At which share of Ga replaced by Al does the lattice parameter b of Ga2InSe2S (single layer) reach 19.5869 Å, within 0.0040 Å? Calculations with PBEsol in GPAW answer this. Only the settings 0, 25, 50, 75 and 100 % are available for runs.

The search starts at 50 % with a result of 19.5749 Å. The value is too low. With only one run the direction is unknown, so the next run probes 100 % and gives 19.4945 Å. Since the last step led away from the target, the search turns to 0 %, which gives 19.6265 Å. A straight line through the last two runs reaches the target at about 30 %. The nearest available setting, 25 %, gives 19.5968 Å. No setting meets the tolerance. 25 % and 50 % are neighbours whose results bracket 19.5869 Å, and the closer of the two is 25 % at 19.5968 Å. Linear interpolation places the target near 36 %.